Here we look for a crystal with a Fermi velocity of 3.098 ×10⁵ m/s, within 0.200 ×10⁵ m/s, among 9 crystals that contain nickel. One candidate at a time is calculated with BLYP using SIESTA 5.4.2.

As a starting point, the known mean atomic mass of every candidate is listed in the table below.

| candidate | mean atomic mass (u) |
|---|---|
| NiSi (zinc blende) | 43.39 |
| NiH (rock salt) | 29.85 |
| NiSi (CsCl type) | 43.39 |
| TiAlNiCu (F-43m) | 49.27 |
| NiCu (P4/mmm) | 61.12 |
| CoNi (NiAs type) | 58.81 |
| NiSi (P6_3/mmc) | 43.39 |
| AlNi (CsCl type) | 42.84 |
| NiSi (NiAs type) | 43.39 |

Since earlier results for crystals that contain nickel show that a higher mean atomic mass mostly comes with a lower Fermi velocity, the mean atomic mass gives us a hint about where to look.

1. As a first try, AlNi gives 7.058 ×10⁵ m/s.
2. The value lies above the target. A crystal with a higher mean atomic mass is therefore next: CoNi, whose mean atomic mass is 58.81 u. It gives 3.056 ×10⁵ m/s.

That value is close enough to the target of 3.098 ×10⁵ m/s, and this crystal is the one the search was after. It took two runs.